At which biaxial strain in the (0001) plane does the density of Ta2NbN3 (R32) reach 12.399 g/cm³, within 0.040 g/cm³? Calculations with PBEsol in VASP 6.6.1 answer this question. Calculations can only be run at 0, +1.2, +2.4 and +3.6 %.

The search begins at 0 %, which gives 12.909 g/cm³. It is known that stretching a crystal usually lowers its density. As the current value is too high, the next setting is +1.2 %, and it gives 12.659 g/cm³. The last two runs, joined by a straight line, point to about +2.4 %. Taking the nearest setting, +2.4 %, gives 12.413 g/cm³. That is close enough to 12.399 g/cm³, so the search stops after three runs.

Listed in the following table are all runs, in the order they were made.

| strain (%) | density (g/cm³) |
|---|---|
| 0 | 12.909 |
| 1.2 | 12.659 |
| 2.4 | 12.413 |